Goal: the biaxial strain in the (0001) plane at which the density of WTeSe (P-6m2) reaches 9.347 g/cm³, within 0.020 g/cm³. Calculations use r2SCAN+D3(BJ) in the unnamed code. The available settings are -1.5, -0.75, 0, +0.75 and +1.5 %. No others can be run.

First setting −0.75 %. The value comes out as 9.559 g/cm³. Current value: too high. Since stretching a crystal usually lowers its density, the search moves toward +0.75 %. The run at +0.75 % gives 9.338 g/cm³. The target was 9.347 g/cm³. This result is within the tolerance. No further runs are needed. By interpolation, the setting for exactly 9.347 g/cm³ is about +0.689 %.